For MgGeO3 (Cmcm), the task is to tune the biaxial strain in the (100) plane until the band gap is 2.83 eV to within 0.01 eV. The calculations were done with PBEsol in the unnamed plane-wave code. Keep in mind that runs are only possible at -1, -0.5, 0, +0.5 and +1 %, so the answer has to be one of those settings.

First run: 0 %, giving 2.77 eV. That falls short of the target. To find the direction, the second run is at +0.5 %, giving 2.71 eV. From the last two runs, a linear estimate gives about -0.50 %. The next run is at -0.5 %, the closest setting available, and it gives 2.83 eV. This one is inside the tolerance, which ends the search.